The density of crystals that contain sodium and a search for a chosen value

Suppose we want a crystal with a density of 2.2 g/cm³, give or take 0.1 g/cm³, among 12 crystals that contain sodium. We calculate the density of the candidates one by one with r2SCAN, using VASP. The table below gives the known mean atomic mass of each candidate.

```
candidate       structure  mean atomic mass (u)
Ba3NaP           P6_3/mmc                 93.19
NaMgP              P6_3mc                 26.09
NaHO               P2_1/m                 13.33
CsNa2ScF6            I4/m                 33.78
BaNaTiNbO6          F-43m                 39.71
Na4Ta3SbO12           P-1                 47.43
Na3ClO              Pm-3m                 24.08
BaNa2BrN           P4/mmm                 55.44
KNaO         half-Heusler                 26.03
NaSr2AsCl2          P-6m2                 57.34
Na3PSe4             I-43m                 51.98
K3NaTeSeO8           P3m1                 33.92
```

To choose among the candidates, we relied on a trend seen in earlier results for crystals that contain sodium: a higher mean atomic mass mostly goes with a higher density.

1. First we calculate BaNaTiNbO6, which gives 5.3 g/cm³.
2. This is too high, so we next take a crystal with a lower mean atomic mass: NaHO, whose mean atomic mass is 13.33 u. It gives 2.2 g/cm³.

That matches the target of 2.2 g/cm³, and so this crystal is the one sought. The search took two runs in total.